The question is at which biaxial strain in the (0001) plane the mean nearest-neighbour distance of SnBi4Te7 (P-3m1) equals 3.0889 Å, to within 0.0010 Å. It is answered by LDA calculations carried out in CP2K. Runs are available only at the following settings: -1.5, -0.75, 0, +0.75 and +1.5 %.

First run: setting 0 %, result 3.0819 Å.
The current result is too low. It is known that stretching a crystal usually moves its atoms apart. Accordingly, +0.75 % is chosen next. Result: 3.0896 Å.
The tolerance is met. No further runs are made.
Interpolation between the runs gives exactly 3.0889 Å at about +0.682 %.